Among 9 crystals of space group P2 I want to find one with a transverse speed of sound of 2.921 km/s, within 0.050 km/s. The transverse speed of sound is computed with PBEsol in VASP 6.6.1 for one candidate after another. For every candidate the mean atomic mass is known in advance, as the following table shows.

\begin{tabular}{lr}
\hline
candidate & mean atomic mass (u) \\
\hline
TaNbGa2O8 & 45.11 \\
MgZn2CdSe2S2 & 61.19 \\
YScTaNbO8 & 44.64 \\
TaNbIn2O8 & 52.62 \\
Nb2GaInO8 & 41.53 \\
Y2TaNbO8 & 48.30 \\
SiSn3O8 & 42.68 \\
ZrHfTiSiO8 & 39.47 \\
Si3SnO8 & 27.58 \\
\hline
\end{tabular}

For crystals of space group P2, I know from earlier results that the transverse speed of sound mostly falls as the mean atomic mass rises. Where I need a lower transverse speed of sound, I pick a candidate whose mean atomic mass is higher.

1. I start with Y2TaNbO8, whose transverse speed of sound comes out at 3.303 km/s.
2. That is too high, so I turn to a crystal with a higher mean atomic mass: TaNbIn2O8, at 52.62 u. It gives 3.073 km/s.
3. Too high, then. I move to MgZn2CdSe2S2, whose mean atomic mass is higher at 61.19 u, and get 2.235 km/s.

This is where the search ends without a match. The rule and the results both point to a mean atomic mass between 52.62 u and 61.19 u, and no untried candidate has one there. The nearest result belongs to TaNbIn2O8, at 3.073 km/s.